**Looking through crystals that contain zirconium for a target mean nearest-neighbour distance**

Using PBE in CP2K 2026.2, we search 12 crystals that contain zirconium for one with a mean nearest-neighbour distance of 2.6470 Å, allowing a deviation of 0.0300 Å. Candidates are calculated one at a time.

For every candidate, the mean atomic mass is already known. It is given in the following table.

```
candidate              mean atomic mass (u)
ScZrTaV (Pmm2)                        92.02
ScZrPd4 (F-43m)                       93.64
ZrWC2 (P-6m2)                         74.77
Zr2InS3 (P-3m1)                       65.57
ZrSnPb2O6 (I4/m)                      72.03
ZrPtSi (half-Heusler)                104.80
Zr3O (P6_322)                         72.42
ZrSi4C5 (I-4)                         26.36
ZrHfN2 (Pmmn)                         74.43
ZrS (NiAs type)                       61.64
Zr2NbGeO8 (P-4m2)                     39.66
Ba2ZrHfO6 (Fm-3m)                     64.04
```

Earlier results for crystals that contain zirconium show that those with a higher mean atomic mass mostly have a larger mean nearest-neighbour distance. We use this to guide the choice of the next candidate. For ZrHfN2, the first candidate, the calculated mean nearest-neighbour distance is 2.2675 Å. Since the result is below the target, we look for a higher mean atomic mass. ZrPtSi, at 104.80 u, gives 2.6545 Å. That is close enough to 2.6470 Å, and the search among the crystals is complete.